This search looks for the pressure at which CdF2 (fluorite) has a minimum direct gap of 3.44 eV, within 0.01 eV. Each run uses LDA in ABINIT. Runs are available only at 0, 2.5, 5 and 10 GPa.

Starting at 0 GPa, the calculation gives 3.40 eV.
The starting setting was the most extreme one available. Its value fell short of the target. Settings on the far side do not exist, so the search moved the other way. With 2.5 GPa, the value is 3.44 eV.
This is within the tolerance of the target, so the search stops.